For SrCaSn (Pnma), the share of Sn replaced by Ge is varied until the lattice parameter b reaches 4.92 Å, within 0.01 Å. Each value comes from PBEsol in GPAW 26.7.0. Runs are only possible at the settings 0, 25, 50, 75 and 100 %.

The search begins at 50 %, with a result of 5.03 Å.

That is too high, and one run does not show which way to go, so a second run is made at 0 %. It gives 5.13 Å.

The result moved away from the target, and the next run goes the other way, to 75 %. It gives 4.98 Å.

The last step went the right way but not far enough, so the next run is at 100 %. It gives 4.92 Å.

That is close enough to the target of 4.92 Å, and no further runs are needed.